Using the unnamed code with PBEsol, we determined which biaxial strain in the (0001) plane brings the basal-plane product of resistivity and mean free path of MoB2 (R-3m) to 10.469 ×10⁻¹⁶ Ω m², allowing a deviation of 0.020 ×10⁻¹⁶ Ω m². Runs are available at 0, +0.5, +1 and +1.5 % and at no other settings.

The first run, at 0 %, gives 10.303 ×10⁻¹⁶ Ω m². An undershoot at the very first run, which used the outermost setting, leaves a single direction open. Moving one step in that direction, to +0.5 %, gives 10.474 ×10⁻¹⁶ Ω m². This lies within the tolerance, and the search ends here.